### Finding the biaxial strain in the (100) plane that gives Li2TaNbO6 (C2) the wanted effective electron mass

At which biaxial strain in the (100) plane does the effective electron mass of Li2TaNbO6 (C2) reach 1.449 mₑ, within 0.030 mₑ? To answer this, we ran PBEsol calculations in VASP. Runs exist for -1, -0.5, 0, +0.5 and +1 % and for no other settings.

Starting at 0 %, we get 1.668 mₑ. That is too high, and one run doesn't show which way to go, so a second run follows at +1 %. It gives 2.297 mₑ. Going by a straight line through the last two runs, the target should be at about -0.35 %. Running at the nearest setting, -0.5 %, gives 1.540 mₑ. The direction was right, the distance not yet. The next run, at -1 %, gives 1.457 mₑ. That result is within the tolerance, which ends the search.